Calculations with PET-OMat-S in UPET were used to find the share of Si replaced by Ge that brings the density of CoAgSi2 (Pmc2_1) to 7.3 g/cm³ within 0.1 g/cm³. The computed settings are restricted to 25, 50, 75 and 100 %.

A first run was made at 75 %. It gives 7.7 g/cm³. As the value is above the target and its dependence on the setting is not yet known, a further run was made at 100 %, yielding 8.1 g/cm³. From a straight line through the previous two runs, the target is expected at about 50 %. The next run was therefore made at 50 % and gives 7.3 g/cm³. With this result inside the tolerance, the search is complete. It required three runs.